The mean nearest-neighbour distance of AgW (Cmmm) as a function of pressure

At which pressure does AgW (Cmmm) reach a mean nearest-neighbour distance of 2.6413 Å, within 0.0010 Å? We answer this with PET-OMAD-S calculations in UPET. Only the settings 0, 2.5, 5 and 7.5 GPa are available for runs.

A first run at 0 GPa returns 2.6500 Å.

It is known that pressure usually brings the atoms closer together. As the current value is too high, the search moves to 2.5 GPa and obtains 2.6410 Å.

The target of 2.6413 Å is thus met within the tolerance after two runs.

Exactly 2.6413 Å should lie near 2.42 GPa, by interpolation between the runs.